The target is a volume per atom of 11.150 Å³ for Hf3Nb3C2N4 (C2/m), within 0.005 Å³. We calculate with PBEsol in VASP 6.6.1 to locate the strain along [100] under uniaxial stress that gives it. Runs are available at -1, -0.5, 0, +0.5 and +1 % and at no other setting.

At 0 %, the first calculation yields 11.127 Å³.

With the value too low, the study turns to the side that the physics favours, because stretching a crystal usually gives it more volume. It runs +1 % and obtains 11.176 Å³.

The last two runs define a straight line that hits the target at about +0.47 %. We calculate at the nearest available setting, +0.5 %, which gives 11.152 Å³.

That meets the target of 11.150 Å³ within the tolerance, and the search stops after three runs.

All runs described so far appear below, listed in the order of execution.

```
strain (%)  volume per atom (Å³)
0                         11.127
1                         11.176
0.5                       11.152
```